This section describes a search among 9 crystals of three elements for a Fermi velocity of 2.592 ×10⁵ m/s, within a tolerance of 0.200 ×10⁵ m/s. Each candidate was calculated in turn with vdW-DF-cx as implemented in SIESTA. We did not relax the structures again. They had already been relaxed with PBEsol.

The mean atomic mass of every candidate is known in advance and is listed below.

```
candidate  structure  mean atomic mass (u)
PdGeO2          R-3m                  52.8
VNiCu           Imm2                  57.7
HfTaC2          R-3m                  95.9
ZrNbSi2         Pmmm                  60.1
LuIn2Pt       P4/mmm                 149.9
AlAuTe2          R3m                 119.8
LuCd2Pt       P4/mmm                 148.7
Zn2NiPt         Pmmm                  96.1
CoRuSi2       P4/mmm                  54.0
```

In earlier results for crystals of three elements, the mean atomic mass and the Fermi velocity mostly rise together, so that a higher mean atomic mass goes with a higher Fermi velocity. We use this to pick candidates. Starting with VNiCu, we obtain a Fermi velocity of 3.609 ×10⁵ m/s. The value lies above the target. A crystal with a lower mean atomic mass is therefore next: PdGeO2, whose mean atomic mass is 52.8 u. It gives 2.472 ×10⁵ m/s. This crystal therefore meets the requirement, and no further candidates need to be calculated.